## Finding the strain along [100] under uniaxial stress at which CoNi3O4 (P2/m) reaches a target volume per atom

At which strain along [100] under uniaxial stress does the volume per atom of CoNi3O4 (P2/m) reach 9.31 Å³, within 0.01 Å³? We answer this with rigid-ion Morse calculations in LAMMPS. In this exercise, calculations are limited to -1.5, -0.75, 0, +0.75 and +1.5 %.

At 0 %, the first calculation gives 9.28 Å³. At this point the result is too low, and stretching a crystal usually gives it more volume. The search therefore continues with +0.75 %, which yields 9.31 Å³. This is within the tolerance, so the search ends here.